Adjusting thickness of a film with (10-10) faces to reach a set band gap in GaAs (wurtzite)

The question was which thickness of a film with (10-10) faces gave GaAs (wurtzite) a band gap of 1.05 eV, within 0.03 eV. It was answered with calculations using PBEsol in GPAW 26.7.0. The set of settings at which runs could be made was restricted to 3.5, 6.9, 10.4 and 13.8 Å.

The search began at 10.4 Å, which gave 0.99 eV. The result was too low. With only one point, the direction was unknown, so 3.5 Å was tried next, and it gave 1.73 eV. Since the target fell between the values at 3.5 Å and 10.4 Å, 6.9 Å was chosen next. It gave 1.07 eV. This was within the tolerance of the target, and the search ended after three runs.